At which thickness of a film with (110) faces does the ionisation energy of LaSO (Cmce) equal 4.00 eV, within 0.03 eV? PBEsol calculations in the unnamed plane-wave code are used to answer this. Runs are available at 5.4, 8, 10.7 and 13.4 Å and at no intermediate or further settings.

The first calculation is done at 13.4 Å and gives 3.39 eV. With the first run at the edge of the range giving too low a value, the search could only move in one direction. 10.7 Å was therefore used next and gave 3.53 eV. The last step went in the right direction but not far enough, so the next run is at 8 Å. It gives 3.65 eV. Since the value moved toward the target but did not reach it, the next run is at 5.4 Å, further in the same direction. It gives 3.99 eV. This is sufficiently close to the target of 4.00 eV, so the search ends after four runs.